Tuning Ir3RuO8 (Immm) to a wanted density by varying the strain along [100] under uniaxial stress

We want the strain along [100] under uniaxial stress at which Ir3RuO8 (Immm) has a density of 10.42 g/cm³, give or take 0.01 g/cm³. The runs below use PET-MAD-S 1.6 in UPET. You can't pick an arbitrary value here. Runs are possible only at 0, +1, +2 and +3 %.

The run at 0 % is the starting point, and it yields 10.53 g/cm³.

At this point the result is too high. The physics helps here: stretching a crystal usually lowers its density. So +1 % is the sensible next step, and it returns 10.49 g/cm³.

From the last two results, a straight line hits the target at roughly +2.8 %. The nearest setting, +3 %, gives 10.42 g/cm³.

That is within the tolerance, so the search stops here.